The aim is to identify, among 14 crystals of space group I4/mmm, a crystal whose Young's modulus is 242.30 GPa within 10.00 GPa. Calculations with PBEsol in the unnamed plane-wave code are performed on one candidate at a time. Previous calculations have established the volume per atom of each candidate, and these values are summarized in the table.

```
candidate     volume per atom (Å³)
V3Pd2                         13.6
AgRu3                         14.0
MoSi2                         13.3
Ba2Fe2H2Se2O                  18.0
MnCo5Ni2                      10.5
YSc2InP4                      20.0
La2CoO4                       12.8
Na                            36.3
HfTaGe                        17.9
Fe2PdPt5                      14.3
BaNbSb2                       28.9
YSc2BN4                       11.3
Nb2MoCN2                      10.5
Hf2TiMoN4                     10.6
```

Earlier results for crystals of space group I4/mmm show that those with a larger volume per atom mostly have a lower Young's modulus, and this tendency guides the choice of candidates.

The first candidate is V3Pd2, and its Young's modulus comes out at 168.82 GPa.

The value lies below the target. The next candidate is therefore MnCo5Ni2, with a smaller volume per atom of 10.5 Å³, and its calculation yields 288.54 GPa.

The last two results, taken along a straight line, suggest a volume per atom near 11.7 Å³. Among those not yet calculated, YSc2BN4 comes closest at 11.3 Å³. Its result is 240.36 GPa.

This crystal is therefore the one sought, and the search concludes.